# Screening crystals of space group P3m1 by their minimum optical phonon frequency

We search among 11 crystals of space group P3m1 for one whose minimum optical phonon frequency equals 157.94 cm⁻¹ to within 5.00 cm⁻¹. Each candidate is calculated in turn, using PET-OMat-S in UPET 0.3.1.

Earlier calculations give the bulk modulus of each candidate, and these values are listed in the table below.

| candidate | bulk modulus (GPa) |
|---|---|
| TiWC | 223 |
| Zn2Be2Te2SeS | 55 |
| InTlSbN | 40 |
| MnCo6Ni5 | 161 |
| In6SbAs5 | 46 |
| MnFe3Co10 | 94 |
| NbCrN2 | 196 |
| Co5Ni3SiGe3 | 165 |
| WMoC | 279 |
| FeCo3Pt2 | 198 |
| CuAgRh | 147 |

In earlier results for crystals of space group P3m1, a higher bulk modulus has mostly been accompanied by a higher minimum optical phonon frequency. We use this trend to decide which of the candidates to examine. We start with MnCo6Ni5, for which the calculation gives 37.87 cm⁻¹. Since the value lies below the target, we turn to a crystal with a higher bulk modulus, namely WMoC with 279 GPa, and obtain 158.45 cm⁻¹. Because this result meets the target of 157.94 cm⁻¹ within the tolerance, this crystal is the one the search was after.